We want to find the biaxial strain in the (0001) plane at which ZrNb4C2N3 (R3m) has a strain normal to the plane of -1.60 %, within 0.20 %. The runs are done with PBEsol in VASP 6.6.1. Keep in mind that calculations are available only at -1.6, -0.8, +0.8 and +1.6 %, so the answer has to be one of these settings.

The calculation at +0.8 % comes out at -0.76 %.
So far the result is too high. Recall that a crystal that is stretched in a plane usually gets thinner across it. Following that, we try +1.6 % next and obtain -1.52 %.
This meets the target of -1.60 % within the tolerance, so no further runs are needed.